Finding a crystal of chosen minimum direct gap among crystals of space group Imm2

Calculations with r2SCAN in VASP are run on one candidate at a time to find which of 15 crystals of space group Imm2 has a minimum direct gap of 0.708 eV, within 0.100 eV. Below is the formation energy of each candidate, taken from earlier calculations.

| candidate | formation energy (eV/atom) |
|---|---|
| In2SeS2 | −0.7048 |
| ZnSiO3 | −2.3222 |
| SrCaTi2O6 | −3.4772 |
| Mg2SiH2O5 | −2.4644 |
| B3AsN2 | −0.3092 |
| CsRbO2 | −1.1640 |
| HfWSi2O8 | −2.7462 |
| In2BP3 | −0.1735 |
| CsRbPdBr5Cl | −1.3138 |
| AlIn2SbAs2 | −0.3555 |
| MgZn2Te3 | −0.7178 |
| ZrSi2GeO8 | −2.6974 |
| HfSi2SnO8 | −2.7462 |
| In2B3P5 | −0.1043 |
| SrCaSn2O6 | −2.4999 |

For crystals of space group Imm2, earlier data link a higher formation energy to a smaller minimum direct gap in most cases, and this steers the selection. Starting with B3AsN2, the calculated minimum direct gap is 0.366 eV. The result falls short, so a lower formation energy is tried: In2SeS2, at −0.7048 eV/atom, gives 0.745 eV. Close enough to 0.708 eV, so this crystal is the one looked for.